### Finding a crystal with the required minimum direct gap among crystals that contain oxygen

Find which of 8 crystals that contain oxygen has a minimum direct gap within 0.100 eV of 0.705 eV. Each candidate is calculated in turn, using PBEsol in GPAW 26.7.0.

Earlier calculations give the formation energy of each candidate, listed below.

| candidate | structure | formation energy (eV/atom) |
|---|---|---|
| TiGe2SnO6 | R3m | −1.84 |
| Zn3P2O8 | P2_1/c | −1.94 |
| ScTaGe2O6 | Fm-3m | −2.03 |
| CaZn3O4 | P3m1 | −1.74 |
| MgZn2O3 | P6_3mc | −1.86 |
| TaInN2O | C2/m | −0.96 |
| BaSr2Hf3O9 | P-3m1 | −3.38 |
| Au2PbO4 | I4_1/a | −0.46 |

Among crystals that contain oxygen, a higher formation energy has mostly gone with a smaller minimum direct gap in earlier results, and we use this to choose.

1. We begin with CaZn3O4, which gives 1.035 eV.
2. Since the value exceeds the target, we choose a higher formation energy: TaInN2O (−0.96 eV/atom), which gives 0.671 eV.

That is close enough to the target, so this crystal is the answer.